The biaxial strain in the (001) plane at which the density of Al3CuP2Se2 (P-4m2) comes to 3.62 g/cm³, within 0.01 g/cm³, is sought. Calculations were performed with PET-OMat-S+D3(BJ) in UPET. No settings other than -1, 0, +1 and +2 % were considered in the calculations.

At 0 %, the first run yields 3.65 g/cm³. The next run used +2 %, which gave 3.59 g/cm³. This setting was chosen on the side indicated by physics, since stretching a crystal usually lowers its density and the preceding value was too high. By a linear estimate from the last two runs, the target lies at about +1.0 %. The run is made at the nearest available setting, +1 %, and gives 3.62 g/cm³. The target of 3.62 g/cm³ is met at +1 %, with 3.62 g/cm³, after three runs.